## Dependence of the volume per atom of NbN (I4_1md) on biaxial strain in the (001) plane

The aim is to find the biaxial strain in the (001) plane at which the volume per atom of NbN (I4_1md) reaches 10.320 Å³, within 0.020 Å³. This is determined by calculations with PET-OMAD-S in UPET. Calculations are available only at -2.25, -1.5, -0.75 and 0 %.

An initial calculation at 0 % resulted in 10.681 Å³. As the result is too high and stretching a crystal usually gives it more volume, the search was moved accordingly. With -1.5 %, 10.449 Å³ was obtained.

Joining the last two results by a straight line puts the target at roughly -2.33 %. At -2.25 %, the nearest available setting, the result was 10.332 Å³. With this result inside the tolerance, the search was concluded after three runs.